Among 10 crystals that contain germanium, we look for a minimum direct gap of 3.620 eV, within 0.200 eV. Calculations with HSE06@PBE in GPAW 26.7.0 handle one candidate at a time. The crystal structures were relaxed beforehand with PBE. We already know the mean atomic mass of all candidates. Here it is:

```
candidate	structure	mean atomic mass (u)
Si3Ge	P3m1	39.22
Si4Ge	Cm	36.99
GePbB2O6	R-3	39.74
Cd2SiGeN4	Pc	47.70
ZrSi2Ge3N8	Pm	34.10
Si3GeO8	P3	23.74
GeSn3O8	Pmmm	46.40
SiGeO4	P-3m1	27.45
Si2GeC3	P3m1	27.47
MgSi2GeO7	C2	24.10
```

Earlier results for crystals that contain germanium show a pattern. Those with a higher mean atomic mass mostly have a smaller minimum direct gap. That helps steer the search.

The search opens with Si4Ge. Its minimum direct gap is 1.511 eV. This is below the target. A candidate with a lower mean atomic mass should help, and SiGeO4 has one, at 27.45 u. Its result is 5.617 eV. Following a straight line through the last two points leads to a mean atomic mass of about 32.09 u. Among the remaining crystals, ZrSi2Ge3N8 is closest, at 34.10 u. It yields 3.505 eV. That result is close enough to the target of 3.620 eV. The search ends with this crystal.